For CuAg2C3S3N3 (Cm), the biaxial strain in the (001) plane is sought at which the electronic permittivity comes to 3.584, within 0.008. Each run is a calculation with r2SCAN+D3(BJ)-ATM in the unnamed code. These calculations start from structures that had already been relaxed with r2SCAN. The set of settings at which calculations were possible is limited to 0, +1.2, +2.4 and +3.6 %.

The starting point is +2.4 %, for which the calculation returns 3.633. As the value is too high and the direction of change is not yet known, a further calculation is performed at +1.2 %. It gives 3.685.

A linear estimate from the last two runs places the target near +3.5 %. The closest setting that can be used is +3.6 %, and there the value is 3.585. With this result inside the tolerance, the search is complete after three runs.